### A search over the biaxial strain in the (100) plane for a target band gap of VAgSeO5 (Pbcm)

The target is a band gap of 0.334 eV for VAgSeO5 (Pbcm), with a tolerance of 0.007 eV. The setting to be varied is the biaxial strain in the (100) plane. All runs use PBEsol in Quantum ESPRESSO 7.5. Runs are possible at -1.5, -0.75, 0, +0.75 and +1.5 %, and at no other setting.

The first run, at -0.75 %, gives 0.435 eV. This is too high. One run does not show which way to go. A second run is therefore made at +0.75 %. It gives 0.365 eV. A straight line through the last two runs reaches the target at about +1.41 %. The nearest available setting is +1.5 %. It gives 0.336 eV. The result is close enough to 0.334 eV. The search is complete after three runs.

All runs are collected in the following table. They appear in the order of calculation.

<table>
<tr><th>strain (%)</th><th>band gap (eV)</th></tr>
<tr><td>-0.75</td><td>0.435</td></tr>
<tr><td>0.75</td><td>0.365</td></tr>
<tr><td>1.5</td><td>0.336</td></tr>
</table>